The aim is to find the biaxial strain in the (100) plane at which YVO4 (I4_1/amd) has a band gap of 3.249 eV, within 0.007 eV. Each run is an r2SCAN calculation in VASP 6.6.1. Calculations are limited to -2, -1, 0, +1 and +2 %.

Run 1, at 0 %: 3.300 eV. The value is too high, and a single point gives no direction. A second run at +1 % gives 3.268 eV. A straight line through the last two runs reaches the target at about +1.6 %. The nearest available setting is +2 %, which gives 3.244 eV. This is within the tolerance, and the search ends after three runs.

The runs are summarized below in the order in which they were performed.

```json
[
  {"strain (%)": 0, "band gap (eV)": 3.300},
  {"strain (%)": 1, "band gap (eV)": 3.268},
  {"strain (%)": 2, "band gap (eV)": 3.244}
]
```